### Finding the share of S replaced by Te at which PbS (rock salt) reaches a chosen density

This part asks at which share of S replaced by Te the density of PbS (rock salt) comes to 8.220 g/cm³, with a tolerance of 0.030 g/cm³. To answer this, calculations were run with LDA in CP2K 2026.2. No settings other than 0, 25, 50, 75 and 100 % can be used in the calculations.

The first run, at 100 %, gives 8.676 g/cm³.
Since the first result was too high and it came from the setting at the very end of the range, the search had to move in the only direction left. This led to 75 %, which gave 8.513 g/cm³.
A straight line through the last two runs reaches the target at about 30 %. The nearest setting available is 25 %, which gives 8.241 g/cm³.
The result is within the tolerance, so the search is complete after three runs.